Goal: a minimum optical phonon frequency of 182.1 cm⁻¹, within 3.0 cm⁻¹, among 11 crystals of space group F222 that contain silicon. One candidate per run, calculated with PBEsol in the unnamed plane-wave code.

The table lists the mean nearest-neighbour distance for each candidate, taken from earlier calculations.

| candidate | mean nearest-neighbour distance (Å) |
|---|---|
| TiVSi4 | 2.484 |
| TiNbSi2Ge2 | 2.572 |
| HfTiSi4 | 2.574 |
| TiNbSi4 | 2.533 |
| TiVSi2Ge2 | 2.532 |
| MoSiGe | 2.584 |
| WSiGe | 2.621 |
| TiWSi4 | 2.502 |
| HfTiSi2Ge2 | 2.622 |
| ScVSi4 | 2.537 |
| ZrTiSi2Ge2 | 2.628 |

Within crystals of space group F222 that contain silicon, candidates with a larger mean nearest-neighbour distance have mostly shown a lower minimum optical phonon frequency in earlier results, which directs the selection.

1. Starting with HfTiSi4, the result is 160.3 cm⁻¹.
2. The result lies below the target, so the search moves to a smaller mean nearest-neighbour distance. TiNbSi4, at 2.533 Å, gives 183.1 cm⁻¹.

This crystal is the one sought, and the search ends.